At which pressure does the band gap of Pb3AsPO8 (R3m) reach 5.184 eV within 0.004 eV? Determined by calculations with PBE0@PBE in GPAW 26.7.0. Geometries come from a relaxation with LDA. Only the settings 0, 2, 4 and 8 GPa are available for runs.

At 4 GPa the value is 5.210 eV.
The result is too high, but a single run does not give the direction. At 8 GPa: 5.237 eV.
The last two runs, joined by a straight line, put the target near 0.1 GPa. At 0 GPa, the closest setting available: 5.152 eV.
The runs at 0 GPa and 4 GPa bracket the target. Next, 2 GPa between them, giving 5.184 eV.
That matches 5.184 eV within tolerance, and the search stops here, after four runs.